Selection of crystals of space group Cm by minimum direct gap

Among 11 crystals of space group Cm, one with a minimum direct gap of 1.246 eV, within 0.060 eV, was sought. Candidates were calculated one after another with rev-vdW-DF2, using Quantum ESPRESSO 7.5. Earlier calculations had given the formation energy for each candidate, listed in the table below.

| candidate | formation energy (eV/atom) |
|---|---|
| Tl3AsSeS2 | −0.36 |
| Al2B3PN4 | −0.78 |
| Ge2Sb4Te7Se | −0.12 |
| GaB2PN2 | −0.38 |
| Sn4AsClF4 | −1.47 |
| Sn2BiSb3Te8 | −0.20 |
| ZrSn2Se3S3 | −0.75 |
| Ge2BiSb3S8 | −0.17 |
| Sc3AlB2N6 | −1.19 |
| AlB5N6 | −1.16 |
| Ga3AsSeS2 | −0.22 |

In earlier results for crystals of space group Cm, those with a higher formation energy tended to have a smaller minimum direct gap. Candidates were chosen with this in mind. Sn2BiSb3Te8 was calculated first. Its minimum direct gap was 0.154 eV. The result was too low, so a crystal with a lower formation energy was taken next: Al2B3PN4, whose formation energy is −0.78 eV/atom. It gave 1.223 eV. This was the crystal sought, and the search ended after two runs.